Among 16 crystals of three elements, which one has a volume per atom of 10.45 Å³, within 0.50 Å³? We calculate the volume per atom one candidate at a time with PBE+U in VASP. The table below gives the mean atomic mass, which we already have for each candidate.

| candidate | mean atomic mass (u) |
|---|---|
| Cs2Ni2O3 (P2_1/c) | 61.60 |
| Li5CoF8 (R-3m) | 17.54 |
| Li2Cr3O7 (P2_1/m) | 23.49 |
| Mn2PbO4 (Ama2) | 54.44 |
| Cr3CdO7 (R-3) | 34.58 |
| Mn2Ge2O7 (C2/m) | 33.38 |
| Eu2Ni5C3 (P4/mbm) | 63.34 |
| SrCr3O6 (C2/m) | 33.96 |
| K5Fe3O6 (I-42d) | 32.79 |
| K2VO3 (Cmcm) | 29.52 |
| Gd3Zn6Ga2 (I4mm) | 91.23 |
| YMnO3 (P6_3cm) | 38.37 |
| Na5FeF8 (R-3m) | 23.06 |
| EuPt4Sn4 (P6_3/mmc) | 156.35 |
| Sr4CrO6 (C2/c) | 45.32 |
| EuOs2Si2 (Fddd) | 117.72 |

We lean on earlier results for crystals of three elements here, which show that those with a higher mean atomic mass mostly also have a larger volume per atom.

Beginning with EuOs2Si2, we get a volume per atom of 19.54 Å³. We're above the target, so we pick Sr4CrO6, whose mean atomic mass of 45.32 u is lower. That gives 14.96 Å³. The value lies above the target. A crystal with a lower mean atomic mass should help, so Li5CoF8 (17.54 u) is next, giving 10.32 Å³. So the search stops here, since this crystal is the one we were after, found after three runs.